In this section I look for the biaxial strain in the (0001) plane that brings the volume per atom of ZnCdSe2 (P3m1) to 26.289 Å³, within 0.030 Å³, with calculations done in GPAW at the PBE level. Only the settings -0.5, 0, +0.5 and +1 % were available for the runs.

A first run was made at 0 % and gave 26.480 Å³. Physics gives a clear hint here: stretching a crystal usually gives it more volume. With the value too high, the next setting to try was -0.5 %, and it produced 26.304 Å³. This is close enough to the target of 26.289 Å³, so the search ended after two runs.